The question addressed was which of 15 point defects in crystals that contain oxygen attains a change in volume per atom of 4.25 %, within 0.20 %. The change in volume per atom was calculated successively for single candidates, using SevenNet-0+D3(BJ) with SevenNet.

For each candidate, the distance to the site's neighbours was determined in earlier calculations. These values are listed in the following table.

```
candidate   crystal structure                      defect  mean distance to neighbours (Å)
Ca4Al6O13               I-43m                     7.69% N                            1.877
LiTaO3                    R3c                    12.5% Hf                            2.072
CaH2O2                  P-3m1   N-doped, cell of 30 atoms                            1.040
CrO3                     Ama2                     16.7% N                            1.546
K3SbO4                   P2/c  Cs-doped, cell of 32 atoms                            2.867
TaNbO5                     Pm   F-doped, cell of 28 atoms                            2.045
MgZn2O3                 I-4m2  Cu-doped, cell of 30 atoms                            1.995
Sr3Ti2O7               I4/mmm  Fe-doped, cell of 24 atoms                            1.968
LiNbO2               P6_3/mmc   P-doped, cell of 32 atoms                            2.279
HfO2                CdI2 type   F-doped, cell of 27 atoms                            2.316
CaMgSi2O6                C2/c  Zn-doped, cell of 40 atoms                            2.111
NaLiTaNbO6                 R3  Pb-doped, cell of 40 atoms                            2.557
CsAlO2                  Fd-3m  Zn-doped, cell of 32 atoms                            1.951
Y4ZnP4O                 P-43m   N-doped, cell of 40 atoms                            2.154
Sr3PbO                  Pm-3m  Cl-doped, cell of 35 atoms                            2.838
```

Among point defects in crystals that contain oxygen, a larger distance to the site's neighbours has mostly been found together with a larger change in volume per atom in earlier results. The choice of the next candidate is guided by this.

N-doped Y4ZnP4O was calculated first, yielding a change in volume per atom of 0.49 %. Since the last result was too low, a candidate with a larger distance to the site's neighbours was taken. For Cs-doped K3SbO4 (2.867 Å), 4.37 % was obtained. The target of 4.25 % is thus met within the tolerance, and the search is concluded after two runs.